Tuning the band gap of ScInCdO4 (R3m) by strain along [0001] under uniaxial stress

At which strain along [0001] under uniaxial stress does the band gap of ScInCdO4 (R3m) reach 1.282 eV, within 0.007 eV? This was determined by PBE calculations in the unnamed plane-wave code. Results can be obtained at -1.5, 0, +1.5 and +3 %, but not at intermediate or further settings.

Starting at 0 %, the calculation returns 1.237 eV. This is below the target. Since a single run does not show which direction to take, a second run is made at +1.5 %, giving 1.187 eV. The last two runs, joined by a straight line, point to approximately -1.3 %. At -1.5 %, the closest available setting, the value is 1.284 eV. This value meets the target within the tolerance, and the search is therefore complete.

The complete set of runs, in the order in which they were made, is given in the following table.

| strain (%) | band gap (eV) |
|---|---|
| 0 | 1.237 |
| 1.5 | 1.187 |
| -1.5 | 1.284 |